For Ta3AlCo8 (C2/m), we search for the pressure that gives a lattice parameter c of 6.7774 Å within 0.0020 Å, using PBE in VASP 6.6.1. Runs exist only at the following settings: 0, 1.5, 3 and 4.5 GPa.

At 0 GPa, the first calculation yields 6.7898 Å. So far the result is too high. Because pressure usually shortens the lattice parameters, the next run uses 3 GPa and obtains 6.7631 Å. Drawing a straight line through the last two results, we expect the target at about 1.4 GPa. The run at 1.5 GPa, the nearest option, yields 6.7763 Å. This meets the target. The answer is 1.5 GPa, which gives 6.7763 Å.